The aim is to find the strain along [111] under uniaxial stress that brings the mean nearest-neighbour distance of AlAs (zinc blende) to 2.4105 Å, within a tolerance of 0.0006 Å. The calculations are carried out with GFN1-xTB in tblite 0.8.0. The accessible settings are limited to -1, -0.5, 0, +0.5 and +1 %, and the answer is therefore confined to these values.

The first run, at 0 %, gave 2.4159 Å. Since the value so far is too high and stretching a crystal usually moves its atoms apart, the search continued with -0.5 %. This run gave 2.4108 Å. The result agrees with the target of 2.4105 Å within the tolerance, so no further runs are needed. The search took two runs.